**Setting the strain along [110] under uniaxial stress to reach a chosen volume per atom in GaAgTe2 (I-42d)**

For GaAgTe2 (I-42d), we search for the strain along [110] under uniaxial stress that brings the volume per atom to 29.821 Å³. A result within 0.010 Å³ counts as a match. The method is PBEsol, and the program is VASP. Only the following settings are possible for the runs: -1, -0.5, 0, +0.5 and +1 %.

We begin with a run at +0.5 %. It gives 29.869 Å³.
It is known that stretching a crystal usually gives it more volume. The current value is too high, so the next setting was -0.5 %. This run gave 29.774 Å³.
A straight line through the last two runs reaches the target at about -0.01 %. The nearest setting we can use is 0 %. It gives 29.822 Å³.
This result is within the tolerance. The search took three runs in total.